**Memo: which of the crystals of space group P-3m1 meets the wanted formation energy**

I am looking for a crystal among 11 crystals of space group P-3m1 whose formation energy is -0.4462 eV/atom, give or take 0.0900 eV/atom. Each candidate is calculated separately with BEEF-vdW in VASP.

The table below lists the volume per atom of each candidate from earlier calculations.

```
candidate    volume per atom (Å³)
HfNb2C3                     11.67
Mg2Al2Te2S3                 25.33
ZnCdC2N4                    12.57
HfMo2C3                     11.05
Ga2Fe2S5                    20.01
HfW2C3                      11.07
SrMg2As2                    25.75
Y2CuAgO4                    16.49
HfV2C3                      10.16
La2O3                       16.84
Mg2Sc2Te2S3                 27.35
```

Earlier results for crystals of space group P-3m1 show that those with a larger volume per atom mostly have a lower formation energy. This relation guides the choice among the candidates. The first candidate is Mg2Al2Te2S3, with a formation energy of -1.0397 eV/atom. The value lies below the target, which points to a smaller volume per atom. The next candidate is Ga2Fe2S5, with 20.01 Å³, and it yields -0.4824 eV/atom. That is within tolerance of the target, so this is the crystal the search was for.